Which of 15 crystals that contain zinc had a longitudinal speed of sound of 4.475 km/s, within 0.100 km/s? We calculated one candidate after another with PET-OMAD-S in UPET.

The table below lists the mean nearest-neighbour distance of each candidate from earlier calculations.

| candidate | structure | mean nearest-neighbour distance (Å) |
|---|---|---|
| Zn2Cd2TeSe2S | P2 | 2.4678 |
| ZnHg5Te6 | P31m | 2.7426 |
| ZnHgSiSe2S2 | C2 | 2.2843 |
| ZnCd3Se4 | Pm | 2.5391 |
| Zn4Te3O | P-43m | 2.2705 |
| Zn6Te4SeS | C222 | 2.5022 |
| ZnGa4As4S | R3m | 2.4053 |
| ZnCd3Te4 | P-43m | 2.7108 |
| BaZnPdAs2 | C2/m | 2.6947 |
| MgZn3O4 | Cm | 1.9688 |
| Zn4CdS5 | R3m | 2.3347 |
| ZnSiP2 | I-42d | 2.2781 |
| MgZnGe2As4 | I-4 | 2.4606 |
| Zn3Cu5Au4 | P321 | 2.6433 |
| Mg2ZnGeS4 | P4mm | 2.5583 |

Earlier results for crystals that contain zinc showed that those with a larger mean nearest-neighbour distance mostly had a lower longitudinal speed of sound, and this guided the choice.

For the first candidate, ZnCd3Te4, the longitudinal speed of sound came out as 3.310 km/s. This was too low, so the next candidate had a smaller mean nearest-neighbour distance: Zn6Te4SeS, at 2.5022 Å. It gave 4.000 km/s. From a straight line through the two latest results, the target lay near a mean nearest-neighbour distance of 2.3586 Å. We took Zn4CdS5, at 2.3347 Å, and obtained 5.009 km/s. A straight line through the last two results put the target at a mean nearest-neighbour distance of about 2.4233 Å. Of those left, ZnGa4As4S came nearest, at 2.4053 Å, and gave 4.728 km/s. The linear estimate pointed to a mean nearest-neighbour distance of about 2.4689 Å. Among the remaining candidates, Zn2Cd2TeSe2S was nearest with 2.4678 Å, and it gave 3.866 km/s. A linear estimate from the last two results gave a mean nearest-neighbour distance of about 2.4236 Å. The closest remaining candidate was MgZnGe2As4 (2.4606 Å), which gave 4.522 km/s. It met the target of 4.475 km/s, so no further crystals were examined.